A screen of crystals of two elements for a chosen refractive index

The search covers 8 crystals of two elements. Target: a refractive index of 2.349, within 0.020. Each run is one revPBE calculation in the unnamed plane-wave code for one candidate.

From earlier calculations, the minimum direct gap of each candidate is known:

\begin{tabular}{lrr}
\hline
candidate & structure & minimum direct gap (eV) \\
\hline
TiO2 & P4\_2/mnm & 1.9 \\
Ta2O5 & Cmmm & 2.8 \\
HfO2 & P4\_2/nmc & 4.8 \\
HfO2 & Pbca & 4.0 \\
CaTe & rock salt & 2.7 \\
MgTe & NiAs type & 1.8 \\
HfO2 & fluorite & 3.8 \\
CaSe & rock salt & 3.1 \\
\hline
\end{tabular}

Earlier results for crystals of two elements give a useful rule. A larger minimum direct gap mostly comes with a lower refractive index. So the minimum direct gap guides the choice.

The first candidate is HfO2 (Pbca). Its refractive index comes out at 2.202. Since the result is too low, we choose a crystal with a smaller minimum direct gap. This is HfO2 (fluorite), at 3.8 eV. Its result is 2.298. Below the target. Next candidate: CaSe, with a smaller minimum direct gap of 3.1 eV. Result: 2.340. The result is within the tolerance of the target. We have found the crystal.